The task is to pick out, among 14 crystals that contain oxygen, one with a density of 4.8 g/cm³, within 0.1 g/cm³. Each candidate is calculated in turn with r2SCAN+rVV10 in VASP. The table below lists the mean atomic mass of each candidate, which is already known.

| candidate | mean atomic mass (u) |
|---|---|
| Mn3WO6 (R-3) | 44 |
| Ge4TeSeO2 (Pm) | 66 |
| ZrO2 (rutile) | 41 |
| MoO3 (Pnma) | 36 |
| K2TaNbO6 (C2) | 45 |
| BaLi2Ta2O7 (I4/mmm) | 52 |
| MgZnO2 (Pmn2_1) | 30 |
| LaYAl2O6 (P-3m1) | 38 |
| Zr3SnO8 (R-3) | 43 |
| GdAlO3 (P3m1) | 46 |
| CrTeO6 (Amm2) | 34 |
| AuO2 (Fmmm) | 76 |
| SrCuO2 (P4/mmm) | 46 |
| Sn6O (P-31c) | 104 |

Among crystals that contain oxygen, the mean atomic mass and the density tend to rise together in earlier results, so a higher mean atomic mass points to a higher density. This helps decide where to look.

For AuO2, the first crystal tried, the result is 8.1 g/cm³. Since the value is above the target, the search moves to a crystal with a lower mean atomic mass, namely CrTeO6 (34 u), which gives 4.4 g/cm³. Following a straight line through the last two points leads to a mean atomic mass of about 39 u. The best match left is LaYAl2O6, with 38 u, and the calculation returns 5.0 g/cm³. Being too high, the result points towards a lower mean atomic mass, so MoO3 is tried next. Its mean atomic mass is 36 u, and it yields 4.9 g/cm³. With that, the target of 4.8 g/cm³ is met within the tolerance, and the search has found its crystal after four runs.